The question was at which biaxial strain in the (001) plane MnFe2Ni3 (P2/m) would have a mean nearest-neighbour distance of 2.466 Å, to within 0.001 Å. Calculations with SevenNet-l3i5 in SevenNet were used to answer it. Because runs were possible at -2.25, -1.5, -0.75 and 0 % only, the search was restricted to this set of settings.

The first run, at 0 %, gave 2.476 Å.

At this point the value was too high. From physics, stretching a crystal usually moves its atoms apart. Following this, −1.5 % was run next and gave 2.466 Å. The result was within the tolerance, and the search ended here after two runs.